The maximum zone-centre phonon frequency without LO shift of LiMg (CsCl type) should come to 358.73 cm⁻¹, within 3.00 cm⁻¹. The question is which pressure achieves this, and PET-OMAD-S calculations in UPET 0.3.1 settle it. Runs were possible at a fixed set of values, namely 0, 1.5, 3 and 6 GPa.

The search begins at 0 GPa, which gives 321.57 cm⁻¹.

Starting at one end of the range gave a value below the target. The search can now only go in one direction. It continues with 3 GPa. The result there is 359.60 cm⁻¹.

This result is close enough to the target of 358.73 cm⁻¹. The search is over after two runs.

An exact 358.73 cm⁻¹ would lie at about 2.93 GPa, if we interpolate between the runs.